In this example we have 12 crystals of space group P3m1 and want to find one whose effective hole mass is 0.549 mₑ, within 0.050 mₑ. The effective hole mass is calculated for one candidate at a time, using r2SCAN in VASP.

For each candidate we also know the minimum direct gap from previous calculations. These values are collected in the following table.

| candidate | minimum direct gap (eV) |
|---|---|
| ZnSnPbSe3 | 1.4 |
| Mg3ZnSe4 | 2.5 |
| Al2InAs3 | 1.4 |
| MgGeSnS3 | 0.6 |
| Si3Ge2Sn | 0.5 |
| GaB2As2P | 1.6 |
| GaBPN | 0.7 |
| Ti2Si3C5 | 1.5 |
| Al3AsP2 | 2.9 |
| Zn5HgTe6 | 0.9 |
| MgInBiH6 | 1.2 |
| YAlN2 | 2.9 |

A helpful pattern comes from earlier results for crystals of space group P3m1: when the minimum direct gap is larger, the effective hole mass is mostly larger too. We use this to decide where to look.

1. To get started, we calculate Ti2Si3C5 and obtain 1.565 mₑ.
2. This is too high, so we next try a crystal with a smaller minimum direct gap: Si3Ge2Sn, whose minimum direct gap is 0.5 eV. It gives 0.145 mₑ.
3. Estimate by straight line: minimum direct gap ≈ 0.8 eV. Next Zn5HgTe6 (0.9 eV): 0.264 mₑ.
4. This is too low, so we next try a crystal with a larger minimum direct gap: ZnSnPbSe3, whose minimum direct gap is 1.4 eV. It gives 0.534 mₑ.

That is close enough to 0.549 mₑ, which makes this crystal the one we wanted. We needed four runs to find it.